At what biaxial strain in the (0001) plane does the density of MoS2 (R3m) come to 5.21 g/cm³, within 0.01 g/cm³? The runs below, done with LDA in SIESTA 5.4.2, answer this. Keep in mind that we can run it at -1.5, -0.75, 0, +0.75 and +1.5 %, and at no other setting.

I started at 0 %, which gave 5.27 g/cm³. The value so far is too high. Since stretching a crystal usually lowers its density, the next setting belongs on the side that corrects this, so I tried +0.75 %, which gives 5.21 g/cm³. That meets the target within the tolerance, so there was no need to go further. In all, the search used two runs.